### Na6CdBr8 (Fm-3m): setting the lattice parameter a by share of Na replaced by Li

For Na6CdBr8 (Fm-3m), the share of Na replaced by Li is varied until the lattice parameter a reaches 10.9052 Å, within 0.0400 Å. Each value comes from SevenNet-l3i5+D3(BJ) in SevenNet 0.13.0. Runs are restricted to 0, 33.3, 50, 83.3 and 100 %, and no other settings can be requested.

We start at 83.3 % and obtain 11.0475 Å.

Too high, but one run alone gives no direction. A second run at 50 % gives 11.3509 Å.

A straight line through the last two runs reaches the target at about 99 %. The nearest available setting is 100 %, which gives 10.9038 Å.

This meets the target of 10.9052 Å within tolerance, and the search ends after three runs in total.